We look for the biaxial strain in the (0001) plane that gives Zr3Hf2Se3S7 (P3m1) a band gap of 0.71 eV, to within 0.04 eV. Each run is a rev-vdW-DF2 calculation in CP2K. For this search, the available settings are -3, -1.5, 0, +1.5 and +3 %. Values in between cannot be calculated.

We start at 0 %. The result is 0.39 eV. The result is too low. One run says nothing about direction. So −3 % is tried. The result is 0.00 eV. By a straight line through the last two points, the target lies at about +2.5 %. The run at +3 %, the nearest setting, gives 0.71 eV. The result matches 0.71 eV within the tolerance. We stop here.